The question was which pressure brings the mean nearest-neighbour distance of InTe (rock salt) to 3.0334 Å, give or take 0.0030 Å. I answered it with PBEsol+D3 runs in GPAW 26.7.0. Keep in mind that the settings are limited to 0, 1, 2 and 4 GPa.

At 0 GPa, the result was 3.0534 Å. The value is too high. From physics, pressure usually brings the atoms closer together. So the next run uses 2 GPa. The result is 3.0173 Å. A straight line through the last two runs reaches the target at about 1.1 GPa. The nearest available setting is 1 GPa. It gave 3.0347 Å. This lies within the tolerance of the target. The search took three runs.